This entry searches 12 crystals of space group P3m1 for one with a longitudinal speed of sound of 4.97 km/s, within 0.20 km/s. Each candidate is calculated in turn with MACE-MPA-0 in MACE. Each candidate's mean atomic mass is already available, as listed here.

```
candidate    mean atomic mass (u)
Cd6TeSe4S                   95.83
Si7SnC8                     25.71
FeMoSbP                     76.13
ZnInNiBi                   111.97
AlGa2As2N                   55.05
ZrTaCN                      74.55
Al3CoRh                     48.56
Al3In3As2N4                 52.61
Sr3CaMg8                    41.45
AlGa2SbN2                   52.70
GaBSbP                      58.32
ZrTiCrN3                    38.85
```

As a guide, earlier results show that crystals of space group P3m1 with a higher mean atomic mass mostly have a lower longitudinal speed of sound.

First up is Cd6TeSe4S, with a result of 3.32 km/s. That is below the target. Next comes ZrTaCN, with a lower mean atomic mass of 74.55 u, and it gives 6.78 km/s. Drawing a straight line through the two latest results, the target should lie near a mean atomic mass of 85.68 u. The closest remaining candidate is FeMoSbP (76.13 u), which yields 4.90 km/s. The result falls within the tolerance, so this crystal is the answer and no more candidates need checking.